**Searching crystals of space group P-6m2 for a target density**

We search 11 crystals of space group P-6m2 for one with a density of 9.15 g/cm³ within 0.20 g/cm³, calculating the density with PBE in SIESTA 5.4.2 for one candidate at a time. The following table gives the mean atomic mass of each candidate, available before the search.

```
candidate   mean atomic mass (u)
Ta2Nb3C5                      70
Ti6ZnSn                       59
Ti2PBr                        52
ZrAlWC                        79
LaPtSb                       152
BaInPt                       149
Ru3Mo                        100
La2CdPtGe2                   122
Ni4SiSn                       64
AlIn3                         93
TiCu2Mo                       68
```

In earlier results for crystals of space group P-6m2, the density is mostly higher where the mean atomic mass is higher. This guides which candidate we examine next.

The search begins with Ta2Nb3C5, which yields 9.97 g/cm³.

Since the result is too high, the next candidate has a lower mean atomic mass. For Ti2PBr (52 u), we obtain 4.98 g/cm³.

The last two results place the target at a mean atomic mass of about 67 u on a straight line. Nearest among the remaining crystals is TiCu2Mo (68 u), which gave 7.87 g/cm³.

Search terminated without result. From the results so far and the search rule, the sought crystal should have a mean atomic mass between 68 u and 70 u. None of the untried candidates falls in this interval. Closest value obtained: 9.97 g/cm³, for Ta2Nb3C5.